Finding the pressure at which AlBN2 (Pmm2) has a given volume per atom

The task is to find the pressure at which AlBN2 (Pmm2) has a volume per atom of 11.656 Å³. A deviation of 0.060 Å³ is allowed. Each run is a calculation with r2SCAN+D3(BJ), done in VASP. The runs can be done at 0, 1.5, 3 and 4.5 GPa. No other settings are possible.

We start at 4.5 GPa. The result is 10.515 Å³.

We have a value that is too low. It is known that pressure lowers the volume per atom. This points to 1.5 GPa as the next setting. That run gives 11.139 Å³.

A straight line through the last two runs reaches the target at about −1.0 GPa. The nearest setting available is 0 GPa. It gives 11.631 Å³.

This meets the target of 11.656 Å³ within the tolerance. The search took three runs.

For reference, the runs are listed below in the order in which they were made.

```
pressure (GPa)  volume per atom (Å³)
4.5                           10.515
1.5                           11.139
0                             11.631
```